Which share of Ga replaced by Al gives the target lattice parameter b in Ga3In2As5 (C2)

The question is what share of Ga replaced by Al brings the lattice parameter b of Ga3In2As5 (C2) to 5.904 Å, give or take 0.002 Å. It is settled by MACE-MPA-0 calculations in MACE. Runs are possible only at 0, 33.3, 66.7 and 100 %.

The search begins at 33.3 %, which gives 5.933 Å. Too high. The direction is not yet known, so a second run is made at 66.7 %. It gives 5.921 Å. Right direction, too short a step. At 100 %, further on, the value is 5.904 Å. This is close enough, and the search ends.